At which strain along [001] under uniaxial stress does the density of SrCuO2 (P4/mmm) come to 5.708 g/cm³, within 0.006 g/cm³? I settle this with r2SCAN calculations in VASP 6.6.1. The protocol allows runs at -1.5, -0.75, 0, +0.75 and +1.5 % and at no other settings.

Run 1 is at 0 %. It gives 5.745 g/cm³.

The last run left the value too high. Given that stretching a crystal usually lowers its density, the next setting should be +0.75 %. With it I get 5.712 g/cm³. That meets the target of 5.708 g/cm³ within the tolerance, and the search ends after two runs.